The task is to find, among 12 crystals of the CdI2 type, one whose minimum optical phonon frequency equals 515.9 cm⁻¹ to within 7.0 cm⁻¹. Candidates are calculated one after another with LDA, using GPAW 26.7.0. The following table gives the mean nearest-neighbour distance for every candidate, taken from earlier calculations.

| candidate | mean nearest-neighbour distance (Å) |
|---|---|
| Cu2Au | 2.521 |
| NiO2 | 1.843 |
| Li2H | 1.978 |
| TiSe2 | 2.512 |
| MnFe2 | 2.395 |
| PtS2 | 2.373 |
| PtSe2 | 2.500 |
| NbTe2 | 2.757 |
| NbS2 | 2.446 |
| NbSe2 | 2.570 |
| HfS2 | 2.512 |
| TaSe2 | 2.567 |

The choice of candidates is guided by a trend seen in earlier results for crystals of the CdI2 type, in which a larger mean nearest-neighbour distance is mostly accompanied by a lower minimum optical phonon frequency.

The first candidate is Cu2Au, whose minimum optical phonon frequency comes out as 76.8 cm⁻¹. With the value below the target, NiO2 is chosen for its smaller mean nearest-neighbour distance of 1.843 Å. Its result is 514.0 cm⁻¹. With this value close to 515.9 cm⁻¹, the search has found its crystal after two runs.